# Choice of biaxial strain in the (001) plane for a target volume per atom of La2Al2InSb (Imm2)

Target: a volume per atom of 26.593 Å³ for La2Al2InSb (Imm2), within 0.050 Å³. The biaxial strain in the (001) plane is varied, and each run is calculated with PBE in the unnamed code. Calculations are available only at -3, -2, -1 and 0 %.

Starting at -1 %, the result is 26.913 Å³. As the value is too high and stretching a crystal usually gives it more volume, the next run uses -2 %. The result is 26.603 Å³. With 26.603 Å³ at -2 %, the search ends after two runs.